Matching a required bulk modulus within crystals of four elements

Out of 8 crystals of four elements, I want one whose bulk modulus comes to 145.71 GPa within 4.00 GPa. The calculations use MACE-MPA-0 in MACE, and I do them for one candidate at a time. The table below lists the volume per atom of each candidate from earlier calculations.

```
candidate            volume per atom (Å³)
K2TaVO6 (Fm-3m)                      12.3
CoPdSiGe (Pmn2_1)                    14.0
Ga5AsP2N2 (I-4m2)                    17.4
Al2Ga2SbN3 (Pm)                      14.9
Zn4TeSe2S (P3m1)                     24.3
Al2In3As4P (R3m)                     26.3
Ti4FeCoIr2 (R-3m)                    14.3
Cu2AuPdSn2 (P4/nmm)                  18.0
```

Earlier results for crystals of four elements show that those with a larger volume per atom mostly have a lower bulk modulus. This relation guides the choice among the candidates.

Starting with K2TaVO6, I obtain a bulk modulus of 171.40 GPa. Above the target, so next comes Al2Ga2SbN3, whose volume per atom is larger at 14.9 Å³. It gives 67.00 GPa. A straight line through the last two results puts the target at a volume per atom of about 12.9 Å³. Of the remaining candidates, CoPdSiGe comes nearest (14.0 Å³), and it gives 147.51 GPa. This is the crystal I was looking for, so the search ends here.